### Which of the crystals of two elements has the wanted volume per atom

The task was to find a crystal with a volume per atom of 12.7 Å³, within 0.6 Å³, among 11 crystals of two elements. Calculations used PBEsol+D4 in VASP, one crystal after another.

We already had the mean atomic mass of all candidates. Here it is.

```
candidate  structure  mean atomic mass (u)
SiTe          P6/mmm                    78
MgS        rock salt                    28
GaP         wurtzite                    50
CuSn3         I4/mmm                   105
LiH        rock salt                     4
PbO2        fluorite                    80
AgCl       rock salt                    72
GaAs        wurtzite                    72
AlNi            Cmmm                    43
TiB2          P6/mmm                    23
PdBi2           C2/m                   175
```

Among crystals of two elements, a higher mean atomic mass had mostly gone with a larger volume per atom in earlier results. We used this to choose. We started with PdBi2. It gave 24.1 Å³. The result was above the target. We chose PbO2, whose mean atomic mass was lower at 80 u. It gave 12.5 Å³. This crystal met the target of 12.7 Å³. The search ended.